Adjusting share of O replaced by S to set the lattice parameter a of MgAl2O4 (Cmcm)

Calculations with SG4 in VASP were used to find the share of O replaced by S that brings the lattice parameter a of MgAl2O4 (Cmcm) to 2.822 Å within 0.004 Å. The computed settings are restricted to 0, 2.5, 4.17 and 6.25 %.

The search starts at 6.25 %, with a result of 2.873 Å. A value that is too high at the very end of the range leaves only the settings on one side to be tried, and the search accordingly moved to 4.17 %, where the result was 2.835 Å. The previous change moved the value toward the target without reaching it. Continuing in the same direction, the run at 2.5 % gives 2.813 Å. Neither 2.5 % nor 4.17 %, which are neighbouring settings, gives a result within the tolerance of the target, although the target of 2.822 Å lies between their results. The closer of the two is 2.5 %, at 2.813 Å. The target would be reached at about 3.2 % on a straight line between them.